In this exercise, the pressure is varied until the Drude plasma energy of ZnCu (CsCl type) lies within 0.010 eV of 9.636 eV. The Drude plasma energy is calculated with PBE in Quantum ESPRESSO 7.5. You may choose from 0, 2.5, 5, 7.5 and 10 GPa, and no other settings are possible.

We start at 0 GPa and obtain 9.580 eV. Since the starting setting was an extreme one and its result came out too low, the search can only move in one direction. Trying 5 GPa gives 9.695 eV. From a linear estimate based on the last two runs, the target lies near 2.4 GPa. The closest setting we can use is 2.5 GPa, giving 9.641 eV. The target of 9.636 eV is now met within the tolerance, and the search is complete.